### Finding the share of Cd replaced by Sb that gives CdS (rock salt) a target lattice parameter a

This brief looks for the share of Cd replaced by Sb at which CdS (rock salt) has a lattice parameter a of 5.3971 Å, to within 0.0040 Å. The calculations use LDA and are run with SIESTA. For reference, the available settings are 0, 6.25, 12.5 and 25 %, and no others.

We begin at 6.25 %, which gives 5.3729 Å.

This is too low. One run does not show which way to go, so a second run is made at 12.5 %. It gives 5.3971 Å.

With this, the target of 5.3971 Å is reached within the tolerance, and no further runs are needed.